Using PET-MAD-S 1.6 in UPET, the transverse speed of sound of 8 crystals of the Cu3Au type is calculated one at a time until one comes to 2.097 km/s, within 0.050 km/s.

For reference, these are the mean nearest-neighbour distances of the candidates, known from earlier calculations:

| candidate | mean nearest-neighbour distance (Å) |
|---|---|
| LaSn3 | 3.3745 |
| ZrIn3 | 3.1637 |
| Cu3Pt | 2.6059 |
| CuAg3 | 2.8266 |
| AgPt3 | 2.8089 |
| Cu3Au | 2.6475 |
| Al3Ag | 2.8339 |
| SrBi3 | 3.5691 |

In earlier results for crystals of the Cu3Au type, the ones with a larger mean nearest-neighbour distance were mostly the ones whose transverse speed of sound was lower, and that guided the order of the search. The first calculation, for SrBi3, gave 1.010 km/s. Too low, so the search moved to a smaller mean nearest-neighbour distance. The next candidate, CuAg3 with 2.8266 Å, gave 2.123 km/s. That matches the target of 2.097 km/s within the tolerance, so this is the crystal I was looking for. It took two runs to find it.